The aim is a minimum direct gap of 4.12 eV for LaLuO3 (P2_1/m), within 0.01 eV, and the setting to vary is the biaxial strain in the (100) plane. Each run is a PBE+D3 calculation in SIESTA 5.4.2. The geometries used here come from an earlier relaxation with PBEsol, which is a different method. Runs are possible at -1.2, 0, +1.2 and +2.4 %, and at no other settings.

Starting at 0 %, I find 4.10 eV. The value is too low. With only one run I cannot yet tell in which direction to move, so I make a second run at +1.2 %, which gives 4.02 eV. The direction was wrong, so I turn round and go to −1.2 %. This gives 4.12 eV. The result lies within the tolerance of the target, so I am done after three runs.